We search 8 crystals of three elements for one whose width of the top valence band equals 2.4 eV within 0.1 eV. Each candidate requires a calculation with LDA, carried out in the unnamed code.

The following table gives the shortest interatomic distance of the candidates, as obtained in earlier calculations.

```
candidate,structure,shortest distance (Å)
SrTiO3,cubic perovskite,1.93
CsPbBr3,cubic perovskite,2.88
KTaO3,cubic perovskite,1.98
BaTiO3,cubic perovskite,1.97
ZnSiP2,chalcopyrite,2.24
GaCuSe2,chalcopyrite,2.35
ZnGeP2,chalcopyrite,2.32
CsPbCl3,cubic perovskite,2.76
```

For crystals of three elements, earlier results indicate that a larger shortest interatomic distance mostly goes with a larger width of the top valence band, and the choice of candidates is guided by this.

The first candidate is GaCuSe2, and its width of the top valence band comes out as 1.1 eV. The result falls short of the target. The next candidate therefore has a larger shortest interatomic distance: CsPbBr3 (2.88 Å), which gives 2.4 eV. The target is met by CsPbBr3, which gives 2.4 eV.